### Finding a target Fermi velocity among crystals of space group P3m1 that contain tin

This search goes through 12 crystals of space group P3m1 that contain tin to find a Fermi velocity of 6.8 ×10⁵ m/s, within 0.2 ×10⁵ m/s. We calculate the Fermi velocity with PBE in VASP 6.6.1 for one crystal at a time. Earlier calculations provide the following values of the mean nearest-neighbour distance for the candidates.

| candidate | mean nearest-neighbour distance (Å) |
|---|---|
| Ta2GeSn | 2.758 |
| V2GeSn | 2.565 |
| VInSnC | 2.163 |
| NbSnPbC | 2.329 |
| TaSnPbC | 2.339 |
| VSnPbC | 2.237 |
| InNiPdSn | 2.608 |
| GeSn2Pb | 2.769 |
| ZnInNiSn | 2.593 |
| Ag2AuSn | 2.937 |
| In2NiSn | 2.823 |
| TaGeSnC | 2.231 |

Earlier results for crystals of space group P3m1 that contain tin guide the search. In these crystals, the Fermi velocity is mostly higher when the mean nearest-neighbour distance is larger.

A first calculation for V2GeSn yields 3.0 ×10⁵ m/s. Since the value is too low, we choose Ag2AuSn, with a larger mean nearest-neighbour distance of 2.937 Å. The calculation gives 10.8 ×10⁵ m/s. Joining the last two results by a straight line, we expect the target at a mean nearest-neighbour distance of about 2.746 Å. Ta2GeSn, at 2.758 Å, lies nearest and gives 3.2 ×10⁵ m/s. From a straight line through the last two results, the target corresponds to a mean nearest-neighbour distance of about 2.843 Å. Of the crystals left, In2NiSn (2.823 Å) fits best and returns 6.9 ×10⁵ m/s. The crystal thus fulfils the condition, and the search ends after four runs.